Which of 12 crystals of space group C2/m has a shear modulus of 33.82 GPa, within 4.00 GPa? We calculate the shear modulus one candidate at a time with PET-OMat-S in UPET 0.3.1.

The table below lists the volume per atom for each candidate, taken from earlier calculations.

<table>
<tr><th>candidate</th><th>volume per atom (Å³)</th></tr>
<tr><td>AgHgPd2</td><td>17.31</td></tr>
<tr><td>Al5Cu4Pt</td><td>14.42</td></tr>
<tr><td>Ga4Ni3</td><td>14.61</td></tr>
<tr><td>YAlIn2N4</td><td>12.39</td></tr>
<tr><td>YSc6GaN8</td><td>11.79</td></tr>
<tr><td>Fe3Ni2Pd</td><td>12.15</td></tr>
<tr><td>Mn2PtIr</td><td>12.75</td></tr>
<tr><td>AlIn2Cu3O6</td><td>12.77</td></tr>
<tr><td>Cd4Ni3</td><td>17.67</td></tr>
<tr><td>CoCu3</td><td>11.56</td></tr>
<tr><td>AlGaSe3</td><td>23.05</td></tr>
<tr><td>Nb3CN2</td><td>11.26</td></tr>
</table>

Earlier results on crystals of space group C2/m guide the search. In that group, crystals whose volume per atom is larger mostly have a lower shear modulus.

The first candidate is Nb3CN2, and its shear modulus comes out as 130.74 GPa. The result exceeds the target. Next comes Cd4Ni3, whose volume per atom is larger at 17.67 Å³, and it yields 22.02 GPa. A straight line through the last two results places the target at a volume per atom of about 16.97 Å³. Among the remaining candidates, AgHgPd2 comes nearest, with 17.31 Å³, and gives 33.55 GPa. That matches the target 33.82 GPa within the tolerance, and the search stops at this crystal after three runs.